# Finding a crystal with a given band gap among crystals of space group R-3

Exercise: which of 10 crystals of space group R-3 has a band gap of 2.2 eV, within 0.1 eV? The band gap is calculated with PBEsol in GPAW 26.7.0, one candidate at a time.

The mean atomic mass is known in advance for each crystal. Here are the values.

| candidate | mean atomic mass (u) |
|---|---|
| ScAlIn2O6 | 39.76 |
| CaMg3Te8 | 94.48 |
| Ca3MgTe8 | 97.11 |
| Li2TaSbO6 | 41.26 |
| TaNbAg2O6 | 58.56 |
| LaCd2SbO6 | 58.15 |
| NaBiO3 | 55.99 |
| W3SnO8 | 66.52 |
| WSnH2O6 | 40.06 |
| WMo3O8 | 49.97 |

Among crystals of space group R-3, a higher mean atomic mass mostly goes with a smaller band gap. This is known from earlier results, and it guides our choice.

1. Start with ScAlIn2O6. Its band gap is 2.4 eV.
2. Too high. We move to a higher mean atomic mass and choose WSnH2O6 (40.06 u). This gives 2.2 eV.

This matches the target of 2.2 eV, so this crystal is the answer.